Question: for which biaxial strain in the (001) plane is the strain normal to the plane of Ba3ZrTi2O9 (P4/mmm) equal to 0.660 %, within 0.060 %? I settle it with calculations at the PBEsol level in GPAW 26.7.0. For the calculations, I am limited to -1, -0.5, +0.5 and +1 %.

I start at +0.5 %, which gives −0.300 %. With the value too low, I use the fact that a crystal that is stretched in a plane usually gets thinner across it and pick −1 % next. This gives 0.630 %. This is within the tolerance, so the search ends here after two runs.